The mean nearest-neighbour distance of Ir3Te5Se (Cm) depends on the biaxial strain in the (010) plane. Target: 2.6224 Å, tolerance 0.0020 Å. Each run is a PBE calculation in CP2K. The calculations cover -1.6, -0.8, 0, +0.8 and +1.6 %. No other settings are available.

At 0 %, the first calculation gives 2.6352 Å.

It is known that stretching a crystal usually moves its atoms apart. The value is too high, so -0.8 % is the next setting. It gives 2.6264 Å.

Right direction, too small a step. We go on to -1.6 %. Result: 2.6174 Å.

No setting meets the tolerance. The target 2.6224 Å lies between the results for -1.6 % and -0.8 %, two neighbouring settings. Neither is close enough. The nearest is -0.8 %, with 2.6264 Å. A straight line between the two results reaches the target at about -1.16 %.

The table gives every run described above, in order of execution.

```json
[
  {"strain (%)": 0, "mean nearest-neighbour distance (Å)": 2.6352},
  {"strain (%)": -0.8, "mean nearest-neighbour distance (Å)": 2.6264},
  {"strain (%)": -1.6, "mean nearest-neighbour distance (Å)": 2.6174}
]
```